This brief records a search among 16 crystals that contain mercury for a density of 4.96 g/cm³ (tolerance 0.10 g/cm³). Each candidate is calculated in turn with LAMMPS at the Stillinger-Weber level. Known values of mean atomic mass for the candidates are listed in the following table.

```
candidate    structure  mean atomic mass (u)
ZnHg3Se2S2          Pm                111.15
Cd5Hg3SeS7        P3m1                 91.70
Zn4HgSe2S3         R3m                 71.62
Zn4HgS5            R3m                 62.24
Cd4HgTe4Se        Imm2                123.96
ZnHgTeSe           R3m                118.14
Hg3Te2Se          P3m1                155.99
CdHg3S4             Cm                105.30
Hg2TeSe         Pmc2_1                151.94
Cd3Hg2Te3S2         Cm                118.53
ZnHg3Se2S2        Pmm2                111.15
Cd7HgTe2Se6       Amm2                107.28
Hg4Te2SeS         Aem2                146.07
Hg8Te6SeS         Pmm2                155.08
Zn3HgSe2S2        P3m1                 77.35
Cd3HgS4           P3m1                 83.26
```

Among crystals that contain mercury, a higher mean atomic mass has in earlier results mostly gone together with a higher density. The search makes use of this tendency.

Cd7HgTe2Se6 is calculated first. Its density is 6.10 g/cm³. Since the value exceeds the target, the next candidate has a lower mean atomic mass. This is Zn3HgSe2S2 (77.35 u), which yields 5.66 g/cm³. The last value being too high, Zn4HgS5 follows, with a lower mean atomic mass of 62.24 u. It returns 4.97 g/cm³. Since the value is sufficiently close to the target of 4.96 g/cm³, this is the crystal that was being looked for. The search required three runs.